### A target Debye temperature among crystals of three elements

Among 10 crystals of three elements, the aim is to find one with a Debye temperature of 224.63 K, within 10.00 K. The Debye temperature is calculated with SevenNet-0 in SevenNet 0.13.0, one candidate at a time.

The starting point is the mean nearest-neighbour distance of each candidate, taken from earlier calculations. The table lists them.

\begin{tabular}{lr}
\hline
candidate & mean nearest-neighbour distance (Å) \\
\hline
Zr3HfS8 (Amm2) & 2.584 \\
LiBiO3 (R-3c) & 1.974 \\
Na4GeO3 (Cc) & 2.097 \\
LiNbS2 (P-3m1) & 2.507 \\
Si3Ge5Sn2 (Imm2) & 2.482 \\
Co2NiPt (I4/mmm) & 2.574 \\
TaCdO3 (cubic perovskite) & 2.176 \\
NbWMo2 (Heusler) & 2.777 \\
BaZrO3 (cubic perovskite) & 2.304 \\
Al4SnO8 (C2/m) & 1.838 \\
\hline
\end{tabular}

In crystals of three elements, the Debye temperature and the mean nearest-neighbour distance have mostly varied in opposite directions in earlier results. The search relies on this tendency when choosing candidates.

For the first candidate, TaCdO3, the Debye temperature is 330.67 K.

The target lies below this value. The next crystal should have a larger mean nearest-neighbour distance, and Si3Ge5Sn2, at 2.482 Å, is chosen. Its result is 218.60 K.

With this result the sought crystal is found. The search is complete.